Biaxial strain in its plane as a control on the band gap of ZnHgBr4 (single layer)

At which biaxial strain in its plane would the band gap of ZnHgBr4 (single layer) come to 2.051 eV, within 0.007 eV? We answered this with PBE runs in CP2K. The search was limited to the settings for which runs were possible, namely 0, +1.2, +2.4 and +3.6 %.

A first run at 0 % gave 2.194 eV. Because the first run, at an extreme setting, already gave a value that was too high, the search could only move in one direction. +1.2 % came next and gave 2.154 eV. A linear estimate from the last two runs put the target near +4.3 %, so we ran at +3.6 %, the closest setting available. It gave 2.054 eV. This was within the tolerance, and the search ended after three runs.